The task is to find which of 10 crystals that contain gallium has a minimum optical phonon frequency of 38 cm⁻¹, within 5 cm⁻¹. The minimum optical phonon frequency is calculated one candidate at a time with PBEsol in VASP.

Previous calculations provide the volume per atom of all candidates, as follows:

```
candidate           volume per atom (Å³)
BaLi2Ga2 (I4/mmm)                  23.22
Al4GaSb2P3 (R3m)                   23.70
GaAlSb2 (P2/m)                     29.41
Zr2GaSb3 (P-4m2)                   21.91
LiGa2Ni (Heusler)                  12.37
TiZnGaIr (F-43m)                   14.18
GaB2P3 (P3m1)                      14.13
MgAlGaO4 (R3m)                     10.34
Rb2GaInSe4 (I-42m)                 28.61
MnGaNi2 (Heusler)                  11.65
```

The choice is guided by earlier results for crystals that contain gallium: in those, a larger volume per atom mostly came with a lower minimum optical phonon frequency. I started with TiZnGaIr, which gives 119 cm⁻¹. The value is too high. Going to a larger volume per atom leads to Rb2GaInSe4 at 28.61 Å³, which gives 59 cm⁻¹. Too high, so the next choice is a crystal whose volume per atom is larger. That is GaAlSb2, at 29.41 Å³, and it comes out at 35 cm⁻¹. This is close enough to the target of 38 cm⁻¹, so the search ends here, after three runs.